Which biaxial strain in the (11-20) plane gives SiC (P6_3mc) a mean nearest-neighbour distance of 1.893 Å, within 0.001 Å? We address this with PBEsol calculations in SIESTA. Calculations are available only at -1, 0, +1 and +2 %.

The first run, at −1 %, gives 1.880 Å. The result to date is too low. The next step follows from the fact that stretching a crystal usually moves its atoms apart. Setting +1 % gives 1.900 Å. A linear estimate from the last two runs points to about +0.3 %. We run the closest available setting, 0 %. This yields 1.893 Å. At 0 %, we obtain 1.893 Å. This satisfies the target of 1.893 Å.